### Which of the crystals of space group Amm2 has the wanted density of states near the Fermi level?

Exercise: which of 15 crystals of space group Amm2 has a density of states near the Fermi level of 0.833 states/eV per atom, within 0.030 states/eV per atom? The density of states near the Fermi level is calculated with AM05 in VASP, one candidate at a time. Before these calculations, the structures had been relaxed with PBEsol.

The table lists the known mean atomic mass of each candidate.

```
candidate	mean atomic mass (u)
Al5Ni	32.3
LaNbCoAu	121.9
FeCo	57.4
HfTiSi4	56.4
LaZrCoAu	121.5
Al5Cu	33.1
ScVPt2	121.5
Si7C	26.1
ScTaPt2	154.0
Fe3Mo3Sn2	86.6
TiVSi4	35.2
CoCu	61.2
ScNbPt2	132.0
LaHfCoAu	143.3
TiNbSi4	42.2
```

Earlier results for crystals of space group Amm2 show that those with a higher mean atomic mass mostly have a higher density of states near the Fermi level. We use this to choose the next candidate.

For TiNbSi4, the first candidate, we get 0.418 states/eV per atom. Too low. We move to a higher mean atomic mass and choose Fe3Mo3Sn2 (86.6 u). This gives 0.664 states/eV per atom. This is too low. So we pick a crystal with a higher mean atomic mass: ScVPt2, with 121.5 u. It gives 0.832 states/eV per atom. The search ends here, since this crystal is the one we looked for.